Goal: an ionisation energy of 5.16 eV for GeS (single layer), within 0.01 eV, set by biaxial strain in its plane. All runs are PBE calculations in VASP. Runs are possible only at -2, -1, 0, +1 and +2 %.

The search begins at 0 %, with a result of 5.04 eV. This is too low, and one run does not show which direction raises it. A second run at -2 % gives 4.80 eV.

A linear estimate from the last two runs puts the target at about +1.0 %. The run at +1 %, the closest setting, gives 5.13 eV. The trend is correct but the target is not reached. At +2 %: 5.16 eV. With this result inside the tolerance, the search ends. It took four runs.